Selection of a candidate from crystals of space group Cmmm that contain aluminium on the basis of formation energy

The aim of this search is to identify, among 11 crystals of space group Cmmm that contain aluminium, one whose formation energy equals -0.34 eV/atom to within 0.05 eV/atom. Each candidate was calculated individually with VASP at the PBEsol level.

The table below gives the mean nearest-neighbour distance of each candidate, taken from earlier calculations.

```
candidate      mean nearest-neighbour distance (Å)
Al6NiRh2Ru3                                 2.5474
AlMo                                        2.6773
RbKAl2Cl8                                   2.5070
Al8CoRh2IrRu4                               2.5468
AlFe2B2                                     1.9965
AlWS4                                       2.3452
Al4CoPtIr2                                  2.5330
TaAlSe2O2                                   2.1447
NbAl2Ru3                                    2.6089
Al3CuRu2                                    2.5342
AlIn3Pd2                                    2.6428
```

Among crystals of space group Cmmm that contain aluminium, a larger mean nearest-neighbour distance has in earlier results mostly gone with a higher formation energy. The selection of candidates was guided accordingly.

1. Starting with Al8CoRh2IrRu4, the calculated formation energy is -0.81 eV/atom.
2. Since the result is too low, a candidate with a larger mean nearest-neighbour distance was selected, namely AlMo (2.6773 Å), which gives -0.12 eV/atom.
3. A straight line through the last two results puts the target at a mean nearest-neighbour distance of about 2.6357 Å. Of the remaining candidates, AlIn3Pd2 comes closest (2.6428 Å), and it gives -0.43 eV/atom.

The search ended without success. Judging from the values already computed and from the rule by which candidates were chosen, a suitable crystal would have its mean nearest-neighbour distance in the range 2.6428 Å to 2.6773 Å. No remaining candidate meets this condition. Of those calculated, AlIn3Pd2 came closest, at -0.43 eV/atom.